Target: minimum direct gap of WMoSe4 (P-6m2) equal to 1.25 eV ± 0.01 eV, varying the biaxial strain in the (0001) plane. Method: PBE+D3(BJ), run in GPAW 26.7.0. Runs can be performed at -0.75, 0, +0.75 and +1.5 %, and at no other setting.

Run 1: at +1.5 %, result 1.18 eV. An extreme setting was used first and gave a value below the target. The search is thus confined to the settings on the opposite side, of which 0 % is taken next. It yields 1.32 eV. From the last two runs a linear estimate gives about +0.75 %, so the next run is at +0.75 %, the nearest setting to it. It returns 1.25 eV. The result lies within the tolerance, so the search ends here.